**Target formation energy among crystals that contain nickel**

Task: find which of 10 crystals that contain nickel has a formation energy of −0.18 eV/atom, within 0.03 eV/atom. The formation energy is calculated for one candidate at a time with r2SCAN in VASP 6.6.1. The following mean nearest-neighbour distances come from earlier calculations on the candidates.

| candidate | mean nearest-neighbour distance (Å) |
|---|---|
| NiAs (NiAs type) | 2.4279 |
| Ti4Ni3PtSi4 (Pm) | 2.4053 |
| Co2Ni2IrSi10 (R3m) | 2.3026 |
| Ni3Sn4 (C2/m) | 2.5859 |
| HfNiIrSi2 (Cccm) | 2.4005 |
| HfNi4AsP (Cmmm) | 2.3144 |
| Al8CoNi4Cu (P2/m) | 2.4177 |
| NiAg (WC type) | 2.6949 |
| MnFeNi9Pt (Amm2) | 2.4816 |
| Al4Ni3Pt (P4/mmm) | 2.5056 |

For crystals that contain nickel, the formation energy is mostly higher where the mean nearest-neighbour distance is larger, according to earlier results. The next candidate is chosen on this basis.

Starting with Al8CoNi4Cu, the result is −0.56 eV/atom.

Next, with a larger mean nearest-neighbour distance: Al4Ni3Pt (2.5056 Å), giving −0.76 eV/atom.

The result for Al4Ni3Pt moved away from the target, against the rule of thumb, so mean nearest-neighbour distance is not all that counts. The search continues. To raise the result, NiAg is tried, with a larger mean nearest-neighbour distance of 2.6949 Å. It gives 0.35 eV/atom.

Linear estimate: mean nearest-neighbour distance of about 2.6045 Å. Nearest remaining candidate: Ni3Sn4 (2.5859 Å), giving −0.18 eV/atom.

The search stops here, since this crystal matches −0.18 eV/atom.